## A search over the biaxial strain in the (110) plane for a target density of AlN (zinc blende)

The target is a density of 3.230 g/cm³ for AlN (zinc blende), with a tolerance of 0.008 g/cm³. The setting to be varied is the biaxial strain in the (110) plane. All runs use PBE+D3 in CP2K. Calculations are available only at the following settings: -1.6, -0.8, 0, +0.8 and +1.6 %.

At 0 %, the starting point, the value is 3.251 g/cm³.

The current value is too high. We recall that stretching a crystal usually lowers its density. This points to +0.8 % as the next setting, and the calculation gives 3.211 g/cm³.

Neither 0 % nor +0.8 % gives a result within the tolerance, although the target of 3.230 g/cm³ lies between them. No other setting lies in between. The closest result is 3.211 g/cm³, from +0.8 %. A straight line between the two points meets the target near +0.42 %.